Which of 11 crystals that contain nitrogen has a band gap of 2.509 eV, within 0.100 eV? Candidates are calculated one after another with HSE06 in the unnamed code. All structures were first relaxed with PBEsol.

The table lists the candidates with their known mean atomic masses.

| candidate | structure | mean atomic mass (u) |
|---|---|---|
| Al2InN3 | P6_3mc | 35.1 |
| Y2Sc4AlGaN8 | Cmmm | 35.4 |
| ZrTaCN | P3m1 | 74.5 |
| Al2Ga5InN8 | P-42m | 39.3 |
| NbCrN2 | R-3m | 43.2 |
| AlIn3N4 | Pm | 53.4 |
| SiGe5N8 | Pm | 35.9 |
| TiTa3N4 | P-6m2 | 80.8 |
| ScInN2 | P4/mmm | 46.9 |
| TiNb2CN2 | P-6m2 | 45.6 |
| Zr6Hf4VAlN12 | C2 | 62.8 |

Among crystals that contain nitrogen, a higher mean atomic mass has mostly gone with a smaller band gap in earlier results, and the search uses this to choose.

TiNb2CN2 comes first. Its band gap is 0.000 eV. Since the result falls short of the target, Al2InN3 follows, its mean atomic mass being lower at 35.1 u. The result is 2.466 eV. The search ends here, since this crystal meets the target of 2.509 eV.